**Target formation energy for Zn7HgS8 (Pm): search over the share of S replaced by Se**

It is to be determined at which share of S replaced by Se a formation energy of -0.676 eV/atom ± 0.006 eV/atom is obtained for Zn7HgS8 (Pm). PBE calculations are run in VASP for this. The runs are restricted to 0, 12.5, 50, 87.5 and 100 %.

The search is started at 100 %, where -0.628 eV/atom results. Too high a value was returned by the first run, made at an extreme setting. This left settings on a single side, of which 50 % was taken next. It gave -0.660 eV/atom. About 25 % is obtained as a linear estimate from the last two runs. 12.5 % is the nearest setting available, and -0.689 eV/atom is found there. The target of -0.676 eV/atom could not be met within the tolerance. It lies between the results for 12.5 % and 50 %, two neighbouring settings, of which 12.5 % comes closer with -0.689 eV/atom. Interpolating linearly between the two results, -0.676 eV/atom is reached at about 29 %.